### Screening crystals of the Cu3Au type that contain zinc for a target bulk modulus

Calculations with PBEsol in GPAW are run on one candidate at a time to find which of 8 crystals of the Cu3Au type that contain zinc has a bulk modulus of 147 GPa, within 4 GPa. Below is the volume per atom of each candidate, taken from earlier calculations.

```
candidate  volume per atom (Å³)
TiZn3                      14.3
Zn3Pb                      18.8
Zn3Sn                      17.3
ZnPt3                      14.5
HfZn3                      15.7
Ti3Zn                      15.5
VZn3                       13.3
Zn3W                       13.8
```

Earlier results for crystals of the Cu3Au type that contain zinc show that those with a larger volume per atom mostly have a lower bulk modulus, which guides the choice.

Starting with HfZn3, the calculated bulk modulus is 116 GPa.

Below target. Next is ZnPt3, whose volume per atom is smaller, at 14.5 Å³. It returns 245 GPa.

A straight line through the last two results puts the target at a volume per atom of about 15.4 Å³. Of those left, Ti3Zn comes nearest (15.5 Å³) and gives 122 GPa.

Search closed without a match. On the results so far and the rule guiding the search, the wanted crystal should have a volume per atom between 14.5 Å³ and 15.5 Å³, but none of the untried candidates falls within that range. The nearest result was that of Ti3Zn, at 122 GPa.